Control of the density of TaW2Mo3N6 (P3m1) through the biaxial strain in the (11-20) plane

At what biaxial strain in the (11-20) plane does the density of TaW2Mo3N6 (P3m1) come to 10.496 g/cm³, within 0.010 g/cm³? Calculations with PBE in CP2K provide the answer. I could run the calculations only at the following settings: -0.75, 0, +0.75 and +1.5 %.

The starting point was 0 %, where the value came out as 10.567 g/cm³. It is known that stretching a crystal usually lowers its density. Because the current value was too high, this pointed to +0.75 % as the next setting, and the run there gave 10.522 g/cm³.

A straight line through the last two runs reaches the target at about +1.18 %. The nearest available setting is +1.5 %, and it gave 10.472 g/cm³. This search found no suitable setting. For the neighbouring settings +0.75 % and +1.5 %, the results lie on either side of 10.496 g/cm³, each outside the tolerance. I take +1.5 %, at 10.472 g/cm³, as the closest, and linear interpolation suggests about +1.14 %.